This entry looks for the biaxial strain in the (001) plane at which Cu12As4S13 (I-43m) has a volume per atom of 17.64 Å³, within 0.02 Å³. The runs use PET-OMAD-S in UPET. No setting other than -1, 0, +1 and +2 % is open for a run.

The first run, at 0 %, gives 17.49 Å³.

The value so far is too low. It is known that stretching a crystal usually gives it more volume. The next setting is therefore +2 %. It gives 17.76 Å³.

A linear estimate from the last two runs puts the target near +1.1 %. The run is made at +1 %, the closest available setting. The result is 17.63 Å³.

That meets the target. The answer is +1 %, with 17.63 Å³.